This search covers 11 crystals that contain potassium. The target is a mean nearest-neighbour distance of 2.208 Å, within 0.060 Å. We run optB88-vdW in VASP for one candidate at a time.

Below is the mean atomic mass of each candidate. These values are already known.

| candidate | structure | mean atomic mass (u) |
|---|---|---|
| K3Sb | Fm-3m | 60 |
| KLiNb2O6 | R3 | 33 |
| KTlBr2 | P-3m1 | 101 |
| K2BrCl | P4/mmm | 48 |
| KCdF3 | cubic perovskite | 42 |
| KZn9Co2 | P6/mmm | 62 |
| K3NaTe2O8 | P-3m1 | 37 |
| K2PtC2 | P-3m1 | 59 |
| K3Bi | Fm-3m | 82 |
| KMg9Co2 | P6/mmm | 31 |
| KMnF3 | cubic perovskite | 30 |

This rule holds for crystals that contain potassium in earlier results: if the mean atomic mass is higher, the mean nearest-neighbour distance is mostly larger too. It guides the search. For KLiNb2O6, the first candidate, the mean nearest-neighbour distance is 2.008 Å. Too low. We move to a higher mean atomic mass and choose KCdF3, whose mean atomic mass is 42 u. The result is 2.395 Å. A straight line through the last two results puts the target at a mean atomic mass of about 38 u. Of the crystals left, K3NaTe2O8 comes nearest, with 37 u. It gives 2.052 Å. We made three runs toward the target of 2.208 Å. None of them found the wanted crystal. By the search rule and these results, its mean atomic mass should be between 37 u and 42 u. There is no untried candidate in this range. The closest was K3NaTe2O8, with 2.052 Å.